I look among 13 films with (0001) faces for one with an ionisation energy of 4.677 eV, to within 0.090 eV. Each candidate is calculated in turn with LDA in VASP. The band gap of every candidate is known from earlier calculations. I list them here.

| candidate | crystal structure | film | band gap (eV) |
|---|---|---|---|
| MgCd2Sn3O9(0001) | – | 15 Å, Mg at the surface | 1.69 |
| LuAl3O6(0001) | – | 9 Å, Lu at the surface | 0.79 |
| Si3N4(0001) | P6_3/m | 7.2 Å | 1.82 |
| MgSnO3(0001) | R-3 | 4.6 Å | 3.23 |
| Si3Cl(0001) | – | 10 Å, H-capped, Cl at the surface | 0.58 |
| Gd2O3(0001) | P-3m1 | 17.3 Å | 2.76 |
| Si15P2N18(0001) | – | 7 Å, P at the surface | 1.40 |
| KMo3S3(0001) | P6_3/m | 8.8 Å | 0.17 |
| SiSn(0001) | R-3m | 20.6 Å, H-capped | 0.49 |
| GeS2(0001) | P3_221 | 9.2 Å | 1.34 |
| GaP(0001) | R-3m | 6.3 Å | 1.46 |
| LiNbO3(0001) | R-3 | 4.6 Å | 4.07 |
| CdSnO3(0001) | R-3 | 9.9 Å | 1.76 |

In earlier results for films with (0001) faces, band gaps and ionisation energies mostly rise together, a larger band gap with a higher ionisation energy. That guides which candidate I try. I start with MgCd2Sn3O9(0001): 6.404 eV. The result is too high. Next is KMo3S3(0001), with a band gap of 0.17 eV, which is smaller. It gives 4.675 eV. That is the one. I stop here.